Among 8 crystals of space group R3, one with a Young's modulus of 216.85 GPa within 6.00 GPa is sought. SevenNet-0 calculations in SevenNet 0.13.0 treat one candidate at a time. Earlier calculations provide the mean nearest-neighbour distance for all candidates, as shown here.

| candidate | mean nearest-neighbour distance (Å) |
|---|---|
| Sc2GaInO6 | 2.04 |
| Li2HfWO6 | 1.98 |
| Ir4Si3Ge | 2.48 |
| La2RuBiO6 | 2.19 |
| Ti2GaCuO6 | 1.92 |
| Fe2RuBiO6 | 2.06 |
| ScAl3O6 | 1.90 |
| KNaBi2O6 | 2.22 |

In earlier results for crystals of space group R3, those whose mean nearest-neighbour distance is larger mostly have a lower Young's modulus. The selection follows this rule, restricted to crystals of space group R3.

The first candidate is ScAl3O6, with a Young's modulus of 272.46 GPa. The next candidate, Fe2RuBiO6, has a larger mean nearest-neighbour distance of 2.06 Å and gives 102.34 GPa. The result falls short of the target. Next is Ti2GaCuO6, whose mean nearest-neighbour distance is smaller at 1.92 Å, and it gives 140.25 GPa. No untried candidate has a mean nearest-neighbour distance between 1.90 Å and 1.92 Å, the interval indicated by the search rule and the results obtained. The search stopped after three runs. Closest value: 272.46 GPa, for ScAl3O6.